Screening of crystals of space group Imm2 for a specified longitudinal speed of sound

Among 8 crystals of space group Imm2, a crystal with a longitudinal speed of sound of 2.817 km/s, within 0.100 km/s, was sought by calculating the longitudinal speed of sound of one candidate after another with PET-OMAD-S in UPET 0.3.1.

The mean atomic mass of each candidate is already known and is listed in the following table.

| candidate | mean atomic mass (u) |
|---|---|
| Cd5TeSe2S2 | 91 |
| Hf4NbC3N2 | 87 |
| Al3As2P | 44 |
| Ga3As2P | 65 |
| Ti2RuMoN2 | 53 |
| In3As2P | 88 |
| GeSn2Pb2 | 145 |
| Zn3SeS2 | 57 |

Among crystals of space group Imm2, a higher mean atomic mass has in earlier results mostly gone with a lower longitudinal speed of sound, which served as a guide in choosing the next candidate. For Zn3SeS2, the first crystal calculated, the longitudinal speed of sound is 4.928 km/s. The value being too high, the search turns to Cd5TeSe2S2, which has a higher mean atomic mass (91 u). Its calculated value is 3.640 km/s. The result lies above the target, and the search moves to a higher mean atomic mass. For GeSn2Pb2 (145 u) the calculation yields 2.862 km/s. Its result meets the target of 2.817 km/s within the tolerance, which identifies it as the crystal sought.